**Finding the pressure that gives Fe2CoNi (Cm) a target volume per atom**

This search looks for the pressure that brings the volume per atom of Fe2CoNi (Cm) to 11.337 Å³ within 0.030 Å³, using VASP with PBE. The settings available for a run are 0, 2.5, 5 and 10 GPa, and nothing in between.

At 5 GPa, the first calculation comes out at 11.060 Å³. We know that pressure lowers the volume per atom. With the current value too low, the workflow steps to 2.5 GPa and obtains 11.197 Å³. From the last two runs, a linear estimate lands at about −0.1 GPa. The closest setting we have is 0 GPa. There the value is 11.343 Å³. That is close enough to 11.337 Å³, and the search ends after three runs.